At what share of Cu replaced by Ag does TaCu3Se4 (P-43m) get a density of 5.989 g/cm³, within 0.020 g/cm³? Calculations with PBEsol in GPAW answer that. Runs were only possible at 0, 33.3, 66.7 and 100 %, so the answer is limited to those points.

The first run, at 66.7 %, gives 6.170 g/cm³. That is too high, and one run doesn't show which way to go, so the second run is at 0 %. It gives 6.471 g/cm³. Since the result got worse, the next try is on the opposite side, at 100 %, with 5.980 g/cm³. That is within tolerance of the target, so the search stops here.